To identify a crystal with a maximum gap near the Fermi level of 1.22 eV (tolerance 0.20 eV) among 11 point defects in crystals that contain silicon, HISS calculations were run in the unnamed code for one candidate at a time.

The table below gives the distance to the site's neighbours for each candidate, as obtained in previous calculations.

```
candidate,crystal structure,defect,mean distance to neighbours (Å)
Y2Si2O7,P2_1/m,"Ga-doped, cell of 44 atoms",1.7961
CaSiO3,cubic perovskite,"Bi-doped, cell of 40 atoms",2.0282
Ag2HgSiSe2S2,C2,"O-doped, cell of 32 atoms",1.5751
Mg2SiO4,P-3m1,"Ga-doped, cell of 42 atoms",1.8272
SiGe9,I-4,"Sn-doped, cell of 40 atoms",2.5744
TiFe4Si3,P4/mmm,"Sn-doped, cell of 32 atoms",2.4398
BaSi2,Pnma,"Mn-doped, cell of 24 atoms",2.6104
CdSiSnO5,C2/c,"In-doped, cell of 32 atoms",1.9975
SiC,P6_3mc,"W-doped, cell of 32 atoms",2.0174
SiS2,–,"4.17% Ga, sheet",2.3964
MgSiO3,Cmcm,"B-doped, cell of 60 atoms",1.9546
```

Earlier results for point defects in crystals that contain silicon had shown a tendency for those with a larger distance to the site's neighbours to have a smaller maximum gap near the Fermi level, and the search made use of this.

A first calculation for Bi-doped CaSiO3 yielded a maximum gap near the Fermi level of 3.44 eV. The result was too high, so a crystal with a larger distance to the site's neighbours was chosen next: Sn-doped TiFe4Si3, with a distance to the site's neighbours of 2.4398 Å. It gave 1.62 eV. According to a linear estimate, the target corresponded to a distance to the site's neighbours of about 2.5303 Å. The next candidate was Sn-doped SiGe9 (2.5744 Å), which gave 1.14 eV. With this result, the crystal that was looked for had been found.